The question is simple to state: what number of layers gives GeSe (Pnma) a minimum direct gap of 2.020 eV, to within 0.010 eV? Calculations with PBE0@PBE in GPAW provide the answer. The crystal structures used here had already been relaxed with rev-vdW-DF2. The settings at which I am able to carry out runs are 1, 2, 3 and 4 layers.

I begin at 2 layers, which gives 2.090 eV. Since the result lies above the target and one run says nothing about the direction, I add a run at 3 layers, which gives 2.026 eV. That meets the tolerance, and the search is complete.